To find the pressure at which TiSnPb2O6 (Pmm2) has a lattice parameter b of 7.9174 Å (within 0.0050 Å), I ran a series of MACE-MPA-0 calculations in MACE. The available settings are limited to 0, 2, 4, 6 and 8 GPa, so the answer has to be taken from among these.

At 6 GPa, the calculation gives 7.9412 Å. At this point the result is too high. It is known that pressure usually shortens the lattice parameters, so the search moves to 8 GPa. This gives 7.9162 Å. The result is within the tolerance, which ends the search after two runs.